For WN2 (P-6m2), the share of N replaced by P is sought at which the bulk modulus equals 170.9 GPa to within 10.0 GPa. The calculations employ PET-OMat-S and were run in UPET 0.3.1. The runs are restricted to 0, 25, 50, 75 and 100 %, and no other settings are available.

The initial run was made at 25 % and produced 282.9 GPa.
This value is too high, and a single run does not show in which direction to proceed. A second run was therefore made at 75 %, giving 172.3 GPa.
The result is within the tolerance, so no further runs are required.